At what biaxial strain in the (010) plane does the band gap of SiGeO4 (C2) come to 3.85 eV, within a tolerance of 0.02 eV? Calculations with PBE in CP2K are used to find out. Calculations for this entry are available only at 0, +1, +2 and +3 %.

Starting at +1 %, the calculation gives 3.72 eV. This is too low, and since a single run does not show which way to go, a second one is made at +3 %, giving 3.43 eV.

A straight line through the last two runs reaches the target at about +0.1 %. The nearest available setting is 0 %, which gives 3.84 eV. The target of 3.85 eV is met at 0 %, where the value is 3.84 eV, after three runs in total.